**Tuning the mean nearest-neighbour distance of Ru (hcp) by thickness of a film with (10-10) faces**

At which thickness of a film with (10-10) faces does the mean nearest-neighbour distance of Ru (hcp) reach 2.6025 Å, within 0.0007 Å? This was determined by PET-OMAD-S calculations in UPET. Runs can be carried out at 7, 9.3, 11.7 and 14 Å and at no other settings.

The first run, at 11.7 Å, gives 2.6059 Å. A second run at 7 Å is needed to find the direction, since the value so far is too high. It returns 2.5962 Å.

The next setting, 9.3 Å, lies between 7 Å and 11.7 Å, whose results straddle the target. It gives 2.6024 Å. This value meets the target within the tolerance, and the search is therefore complete.